Runs with PBE+D3(BJ) in GPAW 26.7.0 determine the number of layers at which PtTeSe (P3m1) has an energy above the bulk of 0.914 J/m², within 0.006 J/m². Runs are possible at 1, 2, 3 and 5 layers only.

The first run, at 5 layers, gives 0.947 J/m². The first result, from a setting at the end of the range, lies above the target. The remaining settings all lie on one side, and the search picks 2 layers from them. This run returns 0.913 J/m². This result is close enough to 0.914 J/m², and the search ends after two runs.